The question was at which biaxial strain in the (001) plane the band gap of Mg2CdO3 (Immm) reached 1.609 eV, within 0.010 eV. We answered it with PBEsol calculations in VASP. Runs were possible only at -3, -1.5, 0, +1.5 and +3 %.

First we tried 0 %. That gave 1.686 eV.

The value lay above the target. One run could not tell us which way to move. At +1.5 %, we got 1.610 eV.

This lay within the tolerance of the target, so we stopped.